Which of 15 crystals that contain copper has a longitudinal speed of sound of 6.13 km/s, within 0.08 km/s? To answer this, we run MACE-MPA-0 calculations in MACE, one candidate at a time. For every candidate, the mean atomic mass is already known. The table shows these values.

| candidate | structure | mean atomic mass (u) |
|---|---|---|
| MgCdCu4Si2Se8 | Pm | 67 |
| Co2NiCu | Cmmm | 60 |
| Al2CoCu | P2/m | 44 |
| TaCu | R-3m | 122 |
| HfMnCu2S4 | I-42m | 61 |
| Cu3Ag | Cu3Au type | 75 |
| AlCuW | Imma | 91 |
| ZnCdCu2O4 | P4/mmm | 46 |
| CoCuPt2 | P2/m | 128 |
| Co2Cu2Ag | C2/m | 71 |
| SrCaCu2O4 | P4/mmm | 40 |
| AlInCu2O4 | P2/m | 42 |
| Ti3Ta2CuRh4 | P4mm | 98 |
| Fe5CuRh4 | P4/m | 75 |
| LiCuIr2O6 | R3 | 55 |

For crystals that contain copper, earlier results link a higher mean atomic mass to a lower longitudinal speed of sound in most cases, and this guides the choice.

The first candidate is AlCuW, and its longitudinal speed of sound is 5.52 km/s. With the result below the target, we turn to a lower mean atomic mass. The candidate Co2Cu2Ag has a mean atomic mass of 71 u and gives 4.35 km/s. With Co2Cu2Ag, the result moves the wrong way, contrary to the rule of thumb. This shows that more than the mean atomic mass matters, so we keep searching. Because the result is too low, we move to a lower mean atomic mass and choose SrCaCu2O4 (40 u). Its result is 6.19 km/s. The result falls within the tolerance, so this is the crystal the search is after.